Among 12 boron vacancies, the search is for one with a defect formation energy of 3.009 eV within 0.100 eV, using PET-OMAD-S calculations in UPET, one candidate at a time. The table below lists the outward shift of the neighbours for each candidate, taken from earlier calculations.

```
candidate,crystal structure,defect,mean outward shift of neighbours (Å)
WMoB,P3m1,"B vacancy, cell of 26 atoms",-0.04
WB2,P6_3/mmc,"B vacancy (site 3 of 3), cell of 47 atoms",-0.09
TiB,Pnma,"B vacancy, cell of 31 atoms",0.15
WB,Cmcm,"B vacancy, cell of 27 atoms",-0.02
Ti2TaNbB8,Pmmm,"B vacancy (site 1 of 2), cell of 23 atoms",0.01
WMoB4,P-3m1,"B vacancy (site 3 of 4), cell of 47 atoms",0.01
AlBSb2,R3m,"B vacancy, cell of 27 atoms",-0.22
Ti4BS2N,P-3m1,"B vacancy, cell of 31 atoms",0.05
ScTaB4,Pmmm,"B vacancy (site 2 of 2), cell of 23 atoms",0.06
TiB2,P6/mmm,"B vacancy, cell of 23 atoms",0.03
BaIr2B2,I4/mmm,"B vacancy, cell of 24 atoms",0.00
Re7B3,P6_3mc,"B vacancy, cell of 39 atoms",-0.05
```

Earlier results for boron vacancies show that those with a larger outward shift of the neighbours mostly have a higher defect formation energy, and this guides the choice.

1. A first calculation, for the B vacancy in Re7B3, yields a defect formation energy of 1.319 eV.
2. This is too low, so a crystal with a larger outward shift of the neighbours is next: the B vacancy in ScTaB4, with 0.06 Å. It gives 2.587 eV.
3. The value lies below the target, so the search turns to a larger outward shift of the neighbours and takes the B vacancy in TiB, at 0.15 Å. This gives 3.177 eV.

Based on the results so far and the selection rule, the crystal sought should have an outward shift of the neighbours between 0.06 Å and 0.15 Å. None of the candidates not yet tried lies there, so the search closes after three runs without a match. The closest computed value belonged to the B vacancy in TiB: 3.177 eV.